**Which share of S replaced by Bi gives RhSbS4 (sheet) the wanted distance to the site's neighbours**

At which share of S replaced by Bi does the distance to the site's neighbours of RhSbS4 (sheet) reach 2.7298 Å, within 0.0020 Å? We answer this with PBEsol calculations in the unnamed code. Runs are only possible at the settings 0, 4.17, 6.25 and 12.5 %.

At 0 %, the calculation gives 2.3670 Å. 6.25 % is tried next and gives 2.7358 Å. It was the only direction left, because the first run used an extreme setting and its value was too low. The target lies between the results at 0 % and 6.25 %, so the next run is at 4.17 %. It gives 2.7307 Å. This is within the tolerance, so the search ends. An interpolation between the runs puts the exact value of 2.7298 Å at about 4.16 %.